This search goes through 10 crystals that contain cadmium looking for a maximum zone-centre phonon frequency without LO shift of 380.57 cm⁻¹ (tolerance 9.00 cm⁻¹). Each candidate is calculated on its own, using WC in SIESTA. The candidates with their known mean atomic mass:

| candidate | structure | mean atomic mass (u) |
|---|---|---|
| SrCdF4 | P4/mmm | 46 |
| Mg2CdAg | Heusler | 67 |
| Al3Cd | P-6m2 | 48 |
| ZnCdO2 | P-4m2 | 52 |
| ZnCdTeSe | P3m1 | 96 |
| KCdSb | P4/nmm | 91 |
| Mg5Cd3Se8 | P222 | 68 |
| CdS | wurtzite | 72 |
| CdPb2Te3 | P-3m1 | 152 |
| Zn3Cd2Se2S3 | R3m | 68 |

The choice is guided by earlier results for crystals that contain cadmium, where a higher mean atomic mass mostly came with a lower maximum zone-centre phonon frequency without LO shift.

The first run is Mg2CdAg, giving 246.90 cm⁻¹. Too low, so we chose SrCdF4, with a lower mean atomic mass of 46 u. It gives 382.39 cm⁻¹. This one fits 380.57 cm⁻¹ within the tolerance, so the search ends here after two runs.